Adjustment of shear strain between [1-100] and [0001] to reach the required mean nearest-neighbour distance of HfBe5 (P6/mmm)

Target: a mean nearest-neighbour distance of 2.183 Å for HfBe5 (P6/mmm), tolerance 0.001 Å. Variable: shear strain between [1-100] and [0001]. Calculations: PBEsol in SIESTA. The set of permitted settings is 0, +1.5, +3 and +4.5 %. Runs outside this set are not possible.

The first run, at 0 %, gives 2.214 Å.

Result of the first run, made at an extreme setting: too high. This leaves settings on one side only. +1.5 % is run next and gives 2.204 Å.

A straight line through the last two runs reaches the target at about +4.7 %. The nearest available setting is +4.5 %, which gives 2.184 Å.

Result accepted: 2.184 Å at +4.5 %. This meets the target after three runs.